# HfWO5 (Pmn2_1) and the pressure needed for a target band gap

To find where the band gap of HfWO5 (Pmn2_1) comes to 1.25 eV, within 0.01 eV, we vary the pressure and calculate each setting with r2SCAN in VASP 6.6.1. Each candidate setting must come from this list: 0, 4, 8 and 16 GPa.

The first run, at 16 GPa, gives 1.05 eV. The search starts at an extreme setting, and the value there is too low. That leaves only one direction to go. Setting 8 GPa comes next and yields 1.15 eV. Fitting a straight line to the last two runs, we expect the target at about 0.0 GPa. The run at 0 GPa, the nearest setting, returns 1.25 eV. The value falls inside the tolerance around the target, which ends the search after three runs.